## Finding a chosen effective hole mass among crystals of space group F-43m

This entry searches 12 crystals of space group F-43m for one with an effective hole mass of 1.6 mₑ, within 0.1 mₑ. Each candidate is calculated in turn with PBEsol in the unnamed plane-wave code.

Here are the candidates together with their band gap, as found in earlier calculations.

```
candidate  band gap (eV)
MgIn4HgS8           0.87
TiAl2Ru             0.49
CsInMoS4            0.82
ZrMnIrSi            0.56
ZrMnIrGe            0.34
Cu8SeO3             0.72
Mg4TiSiO8           4.69
Ag8SO3              0.36
SiPb6O8             2.11
Al6GaBP8            1.02
Ag8S3O              1.14
CsLiMoS4            1.53
```

As a guide, earlier results show that crystals of space group F-43m with a larger band gap mostly have a larger effective hole mass.

1. The first candidate is Mg4TiSiO8, and its effective hole mass comes out as 2.2 mₑ.
2. Too high. Moving to a smaller band gap, the next choice is SiPb6O8 (2.11 eV), which yields 2.1 mₑ.
3. Since the result is above the target, a crystal with a smaller band gap comes next. Ag8S3O, at 1.14 eV, gives 0.5 mₑ.
4. The last two results, joined by a straight line, suggest a band gap of about 1.81 eV. Next is therefore CsLiMoS4, at 1.53 eV, the nearest remaining candidate, giving 1.2 mₑ.

Here the search comes to an end. Going by the rule that guided it and the results in hand, the crystal being sought would have a band gap between 1.53 eV and 2.11 eV. None of the candidates still untried falls there. For reference, the closest result was 1.2 mₑ, obtained for CsLiMoS4.